## Search over biaxial strain in the (0001) plane for a chosen band gap of SiO2 (P3_221)

This section looks for the biaxial strain in the (0001) plane that gives SiO2 (P3_221) a band gap of 7.37 eV, within 0.01 eV. All runs use HSE06 in the unnamed plane-wave code. The crystal structures had been relaxed with PBE before these calculations. Calculations are available only at 0, +1, +2 and +3 %.

The search starts at 0 %. The result is 7.50 eV. A value that is too high came from the first run. That run used a setting at the end of the range. The remaining candidates all lie on one side. +1 % comes next. The result is 7.44 eV.

By a straight line through the last two results, the target lies at about +2.2 %. Of the available settings, +2 % is nearest. It yields 7.37 eV. The tolerance is met. The search took three runs in total.